Which of 10 crystals of two elements has a transverse speed of sound of 1.9 km/s, within 0.1 km/s? Candidates were calculated one at a time with LDA in VASP 6.6.1. Values of the volume per atom from earlier calculations are given below for all candidates.

| candidate | structure | volume per atom (Å³) |
|---|---|---|
| ScCd | CsCl type | 20.376 |
| Si5Sn | I-4m2 | 21.911 |
| SrCl2 | fluorite | 26.348 |
| Ag2Se | Cmcm | 20.774 |
| AlN | rock salt | 8.109 |
| Fe2Ni | I4/mmm | 10.386 |
| PdAs2 | C2/c | 18.902 |
| SrO | NiAs type | 16.088 |
| WP | WC type | 14.139 |
| TiAs | rock salt | 16.437 |

Previous results for crystals of two elements indicated that the transverse speed of sound mostly fell as the volume per atom rose, those with a larger volume per atom having a lower transverse speed of sound. The search followed this.

First, Ag2Se was calculated: 1.2 km/s. Since the value fell short of the target, PdAs2, with its smaller volume per atom of 18.902 Å³, was taken next, giving 2.5 km/s. From the last two results, a linear estimate placed the target near a volume per atom of 19.766 Å³. The candidate closest to this, ScCd with 20.376 Å³, gave 2.4 km/s. No untried candidate was found with a volume per atom between 20.376 Å³ and 20.774 Å³, the range in which the results and the search rule placed the wanted crystal. The nearest value recorded was 2.4 km/s, for ScCd. The search was closed at that point.